# Screening crystals of space group I-42m by mean nearest-neighbour distance

To find a crystal with a mean nearest-neighbour distance of 2.9006 Å, within 0.0300 Å, among 11 crystals of space group I-42m, we calculate the mean nearest-neighbour distance of the candidates one by one, with PET-MAD-S 1.6 in UPET 0.3.1. The following table shows the mean atomic mass, which is known for every candidate.

| candidate | mean atomic mass (u) |
|---|---|
| Al4Bi2SbP | 85 |
| ZnCu2GeSe4 | 73 |
| NaCu2SbS4 | 50 |
| HfTi3O8 | 38 |
| Cu2HgSiSe4 | 84 |
| MgAu2GeSe4 | 101 |
| TaCu3S4 | 62 |
| Mg2GaAuS4 | 55 |
| AlIn2BN4 | 40 |
| GaIn3Te4 | 116 |
| Ga3InN4 | 48 |

We are guided by earlier results for crystals of space group I-42m, in which those with a higher mean atomic mass mostly show a larger mean nearest-neighbour distance.

For HfTi3O8, the first candidate, the mean nearest-neighbour distance is 1.8929 Å. We are below the target, so we move to a higher mean atomic mass and take GaIn3Te4 (116 u). The result is 2.8988 Å. This is the crystal we were looking for, and the search ends here.